### Finding the right biaxial strain in its plane for the ionisation energy of Ge4Te2SeS (single layer)

Our aim was to tune the biaxial strain in its plane until the ionisation energy of Ge4Te2SeS (single layer) came within 0.02 eV of 4.63 eV. All runs were done in GPAW with HSE06@PBE. We did not relax the structures in this step. They had already been relaxed with rev-vdW-DF2. The runs were limited to 0, +1, +2 and +3 %, so no other settings were available to us.

The first run, at +3 %, gives 4.75 eV.
The value from the first run, at the extreme setting, was too high. With only one direction left to go, we moved on to +2 %. This run gave 4.62 eV.
This is close enough to 4.63 eV, and we are done after two runs.